At what pressure does the minimum direct gap of HfSnO4 (R-3m) reach 4.74 eV, within 0.02 eV? Calculations with HSE06@PBE in GPAW 26.7.0 answer this. The structures were relaxed beforehand with PBEsol, a different method. We may pick from 0, 5, 10, 15 and 20 GPa. No other setting can be run.

The search begins at 5 GPa, with a result of 4.60 eV. The result is too low. One run says nothing about direction. So 15 GPa is tried. The result is 4.75 eV.

This is within the tolerance. The search ends. Interpolating between the runs, the value would be exactly 4.74 eV near 14.33 GPa.